To locate the biaxial strain in the (001) plane at which Mn4ZnO8 (C2/m) attains a maximum atomic spin moment of 3.402 μB within 0.008 μB, we performed PBE calculations in Quantum ESPRESSO at several settings. Runs are available at 0, +0.8, +1.6 and +2.4 % and at no other setting.

At +2.4 %, the starting point of the search, the result is 3.503 μB. The extreme setting used in the first run produced a value that was too high, which leaves only one side of the range open. The run with +1.6 % follows and gives 3.461 μB.

From a straight line through the last two points, the target should lie at about +0.48 %. The closest setting that can be used is +0.8 %, which yields 3.418 μB. Since the previous step was in the right direction but too short, we proceed to 0 %, where the result is 3.379 μB. No available setting meets the tolerance. The target of 3.402 μB lies between the results for the neighbouring settings 0 % and +0.8 %, but neither comes close enough. The closer of the two is +0.8 %, with 3.418 μB, and a straight line between the two results reaches the target at about +0.47 %.

Below, the runs are listed one by one in the order in which they were made.

| strain (%) | max. spin moment of an atom (μB) |
|---|---|
| 2.4 | 3.503 |
| 1.6 | 3.461 |
| 0.8 | 3.418 |
| 0 | 3.379 |